## Screening of crystals of space group Pm for a target minimum optical phonon frequency

This section searches 14 crystals of space group Pm for a minimum optical phonon frequency of 84 cm⁻¹, within 2 cm⁻¹. Calculations are done individually with SevenNet, using SevenNet-l3i5. Values of bulk modulus for each candidate, from earlier calculations, are listed below.

| candidate | bulk modulus (GPa) |
|---|---|
| Zn2Hg2Se3S | 50.19 |
| VCo2Ni2Si3 | 177.90 |
| MgZn7S8 | 66.12 |
| Cd4Fe2Te3Se3 | 43.59 |
| Zr2HfTiN2 | 175.42 |
| Si2Ge3SnN8 | 140.15 |
| MgZn7Se8 | 54.48 |
| Ni6Ru2Si3Ge | 185.07 |
| Ta2NbAs2P | 136.64 |
| In8As3P5 | 53.25 |
| Ta2W3C2N3 | 351.98 |
| MgZn7Te8 | 42.74 |
| ZrVW2Si4 | 193.80 |
| CoPdPt2Si4 | 159.57 |

In earlier results for crystals of space group Pm, bulk modulus and minimum optical phonon frequency mostly increase together. Candidates are chosen accordingly.

The first candidate is MgZn7Te8. Its minimum optical phonon frequency comes out as 32 cm⁻¹. Below target. Next is ZrVW2Si4, with a higher bulk modulus (193.80 GPa). Result: 83 cm⁻¹. The result matches the target, which identifies this crystal as the one sought and ends the search.